Of 10 films with (11-20) faces that contain copper, which reaches a work function of 4.44 eV, within 0.05 eV? Calculations with PBE in GPAW answer this, one candidate at a time.

Earlier calculations provide the mean nearest-neighbour distance listed below for each candidate.

```json
[
  {"candidate": "BaGaCu2(11-20)", "crystal structure": "R-3m", "film": "8.7 Å", "mean nearest-neighbour distance (Å)": 2.67},
  {"candidate": "InCuAuSb(11-20)", "crystal structure": "P3m1", "film": "4.3 Å", "mean nearest-neighbour distance (Å)": 2.64},
  {"candidate": "CoCu(11-20)", "crystal structure": "R-3m", "film": "3.7 Å", "mean nearest-neighbour distance (Å)": 2.38},
  {"candidate": "TiCu(11-20)", "crystal structure": "WC type", "film": "8.1 Å", "mean nearest-neighbour distance (Å)": 2.49},
  {"candidate": "Al4CuRu(11-20)", "crystal structure": "R-3m", "film": "6.2 Å", "mean nearest-neighbour distance (Å)": 2.48},
  {"candidate": "AlCu(11-20)", "crystal structure": "R-3m", "film": "4.2 Å", "mean nearest-neighbour distance (Å)": 2.59},
  {"candidate": "CdCu2Sn(11-20)", "crystal structure": "P-6m2", "film": "8.4 Å", "mean nearest-neighbour distance (Å)": 2.58},
  {"candidate": "ZnCuSeS(11-20)", "crystal structure": "P3m1", "film": "7.6 Å", "mean nearest-neighbour distance (Å)": 2.29},
  {"candidate": "TaCu(11-20)", "crystal structure": "WC type", "film": "8.4 Å", "mean nearest-neighbour distance (Å)": 2.61},
  {"candidate": "Al3CuAg(11-20)", "crystal structure": "P3m1", "film": "4.3 Å", "mean nearest-neighbour distance (Å)": 2.59}
]
```

Among films with (11-20) faces that contain copper, those with a larger mean nearest-neighbour distance have mostly had a smaller work function in earlier results, and the search uses this.

1. First candidate: ZnCuSeS(11-20). Its work function comes out as 5.71 eV.
2. The value lies above the target, so Al4CuRu(11-20) is chosen for its larger mean nearest-neighbour distance, 2.48 Å. It yields 4.33 eV.
3. The value lies below the target, so CoCu(11-20) is chosen for its smaller mean nearest-neighbour distance, 2.38 Å. It yields 4.44 eV.

This meets the target within the tolerance, so the search ends here with this crystal.